Crystals of space group P-62m: crystal with a given maximum zone-centre phonon frequency without LO shift

Of 10 crystals of space group P-62m, one with a maximum zone-centre phonon frequency without LO shift of 254 cm⁻¹, within 9 cm⁻¹, is sought. Each candidate is calculated in turn with PBEsol in Quantum ESPRESSO. The table lists the volume per atom of each candidate as obtained in earlier calculations.

<table>
<tr><th>candidate</th><th>volume per atom (Å³)</th></tr>
<tr><td>NaCaP</td><td>22.18</td></tr>
<tr><td>K5AgS3</td><td>31.90</td></tr>
<tr><td>BaCl2</td><td>28.19</td></tr>
<tr><td>CsO</td><td>24.06</td></tr>
<tr><td>K5AgSe3</td><td>35.56</td></tr>
<tr><td>CaLiP</td><td>18.82</td></tr>
<tr><td>Al2Pd</td><td>14.95</td></tr>
<tr><td>TiNiSi</td><td>12.79</td></tr>
<tr><td>Al2Ir</td><td>14.39</td></tr>
<tr><td>BaNaP</td><td>27.58</td></tr>
</table>

Earlier results for crystals of space group P-62m show that those with a larger volume per atom mostly have a lower maximum zone-centre phonon frequency without LO shift. This guides the choice among the candidates.

Run 1, CsO: 848 cm⁻¹. Above the target, so the choice moves to a larger volume per atom. K5AgSe3 (35.56 Å³) gives 173 cm⁻¹. The last two results, joined by a straight line, place the target near a volume per atom of 34.18 Å³. K5AgS3, with 31.90 Å³, comes nearest and gives 259 cm⁻¹. This meets the target of 254 cm⁻¹, so the search ends with this crystal.